Which pressure gives Co4Si3Ge (R3) the density we want?

The task is to find the pressure at which Co4Si3Ge (R3) has a density of 7.770 g/cm³, within 0.030 g/cm³, using SevenNet-0 calculations in SevenNet. Runs are possible at 0, 4, 8 and 16 GPa, and at no other settings.

The search opens at 0 GPa, with a result of 7.245 g/cm³. It is well established that pressure raises the density. Given that the current value is too low, 8 GPa is the natural next choice, and it yields 7.524 g/cm³. The last two points, joined by a straight line, suggest about 15.1 GPa. Taking the nearest setting, 16 GPa, the result is 7.756 g/cm³. Close enough: the search is complete.